## Which pressure yields the wanted density in ZrHfSe2O2 (Pmm2)

At what pressure does the density of ZrHfSe2O2 (Pmm2) reach 6.795 g/cm³, within 0.030 g/cm³? Calculations with PBEsol in VASP 6.6.1 answer this. Only 0, 2.5, 5 and 10 GPa are open to calculation.

The first setting tried is 10 GPa. It yields 7.092 g/cm³.

So far the result is too high. We know that pressure raises the density. That points to 2.5 GPa, which gives 6.668 g/cm³.

Assuming a straight line through the last two runs, the target falls at about 4.7 GPa. The nearest setting, 5 GPa, gives 6.816 g/cm³.

This is within the tolerance. The search ends.